Here we look for the pressure at which the lattice parameter a of Ba2CuAuAs2 (P-6m2) equals 4.4151 Å, within 0.0070 Å, based on PET-OMat-S calculations in UPET 0.3.1. Runs are available only at the following settings: 0, 2, 4, 6 and 8 GPa.

At 6 GPa, the starting point, the result is 4.3885 Å. So far the result is too low. It is known that pressure usually shortens the lattice parameters, which points the search toward 4 GPa. That run gives 4.4195 Å. With 4.4195 Å at 4 GPa, the target of 4.4151 Å is met, after two runs in total.